## Finding the share of Hf replaced by Zr at which HfO2 (P4_2/nmc) reaches a target lattice parameter a

To determine at which share of Hf replaced by Zr the lattice parameter a of HfO2 (P4_2/nmc) comes to 3.5946 Å (within 0.0010 Å), we performed a series of PET-MAD-S 1.6 calculations with UPET 0.3.1. Runs can be carried out only at 0, 25, 50, 75 and 100 %, with no intermediate settings.

The first run, at 100 %, gives 3.5998 Å.
With the first run placed at one end of the range of settings and its result too high, all remaining candidates lie on a single side. Among them, 50 % comes next, and it gives 3.5882 Å.
According to a linear estimate from the last two runs, the target is reached at about 78 %. At 75 %, the closest available setting, we find 3.5939 Å.
This value is within the tolerance, so the search ends after three runs.